Picking one of the crystals that contain calcium by its minimum direct gap

Which of 12 crystals that contain calcium has a minimum direct gap of 1.32 eV, within 0.10 eV? The minimum direct gap is calculated with LDA in SIESTA, one candidate at a time.

The formation energy of each candidate is known from earlier calculations:

| candidate | structure | formation energy (eV/atom) |
|---|---|---|
| CaLi6Cl8 | Fm-3m | -2.25 |
| CaHfAl2O6 | P4/mmm | -3.46 |
| Ca2MgS3 | P-3m1 | -2.24 |
| Ba2CaMoO6 | Fm-3m | -3.22 |
| Ca4As2O | I4/mmm | -2.00 |
| CaTaNO2 | P4mm | -2.84 |
| SrCaPI | Pmm2 | -1.28 |
| SrCaO2 | P-6m2 | -3.27 |
| Ca2TaBiO6 | I4/m | -2.88 |
| CaP2C | R-3m | 0.07 |
| CaCl2 | fluorite | -2.90 |
| CaSnO3 | P4mm | -2.42 |

Earlier results for crystals that contain calcium show that those with a higher formation energy mostly have a smaller minimum direct gap. This guides the choice of the next candidate. Candidate 1 is CaSnO3. The calculation gives 1.94 eV. Above the target. Next is Ca4As2O, with a formation energy of -2.00 eV/atom, which is higher. The calculation gives 1.34 eV. This crystal is the one that was looked for, so the search stops here.